Using SIESTA 5.4.2 with WC, candidates from 13 crystals that contain oxygen are calculated one by one until one has a density of 6.740 g/cm³ within 0.300 g/cm³. The table below lists the mean atomic mass of each candidate, which is already known.

| candidate | mean atomic mass (u) |
|---|---|
| VW3O8 (C2/m) | 60.87 |
| CaZn3O4 (Amm2) | 37.53 |
| LiO2 (Fd-3m) | 12.98 |
| Si2SnO6 (C2) | 30.10 |
| Mg2ZrHfO6 (P4/mmm) | 41.43 |
| GeO2 (P4_12_12) | 34.88 |
| BiAsO4 (I4_1/a) | 57.98 |
| Ti2SnO6 (C222) | 34.49 |
| HfPbO3 (cubic perovskite) | 86.74 |
| TaRuGePbO6 (F-43m) | 65.78 |
| Li2NbSbO6 (R-3) | 32.45 |
| NbO2 (I4_1/amd) | 41.63 |
| SrHfTiPbO6 (F-43m) | 61.72 |

Among crystals that contain oxygen, earlier results show that a higher mean atomic mass mostly goes with a higher density, and the choice follows this.

The first candidate is GeO2, and its density comes out as 4.159 g/cm³.

Since the result falls short of the target, BiAsO4 follows, with a higher mean atomic mass of 57.98 u, and yields 7.459 g/cm³.

Since the result exceeds the target, NbO2 follows, with a lower mean atomic mass of 41.63 u, and yields 5.918 g/cm³.

Between 41.63 u and 57.98 u is where the mean atomic mass of the wanted crystal should lie, judging by the results so far and the rule used for the search. No untried candidate lies in that range, so the search ends without a result. The closest value, 7.459 g/cm³, belongs to BiAsO4.